The question is which of 9 crystals of two elements reaches an effective hole mass of 0.6 mₑ, to within 0.1 mₑ. Each candidate is calculated in turn using TASK in VASP 6.6.1. The calculations used crystal structures that had been relaxed beforehand with HSE06. The table below lists the minimum direct gap of every candidate, taken from earlier calculations.

| candidate | structure | minimum direct gap (eV) |
|---|---|---|
| GaAs | wurtzite | 1.5 |
| PbTe | rock salt | 1.7 |
| CaF2 | fluorite | 10.5 |
| BaO2 | I4/mmm | 3.8 |
| HfS2 | Pca2_1 | 2.3 |
| SiC | P6_3mc | 4.2 |
| CdP2 | Pna2_1 | 2.4 |
| ZnTe | P6_422 | 1.5 |
| Nb2O5 | C2/m | 3.9 |

For crystals of two elements, earlier results show that a larger minimum direct gap mostly goes with a larger effective hole mass, and the choice of candidates followed this trend.

The first calculation, for ZnTe, gives 0.3 mₑ. Too low, so a crystal with a larger minimum direct gap is tried: HfS2, at 2.3 eV, which gives 0.4 mₑ. A straight line through the last two results puts the target at a minimum direct gap of about 3.9 eV. Of the remaining candidates, Nb2O5 comes nearest (3.9 eV), and it gives 2.0 mₑ. A linear estimate from the last two results points to a minimum direct gap of about 2.5 eV. The closest remaining candidate is CdP2, with 2.4 eV, which gives 0.5 mₑ. The result for CdP2, 0.5 mₑ, is close enough to 0.6 mₑ, and the search ends here.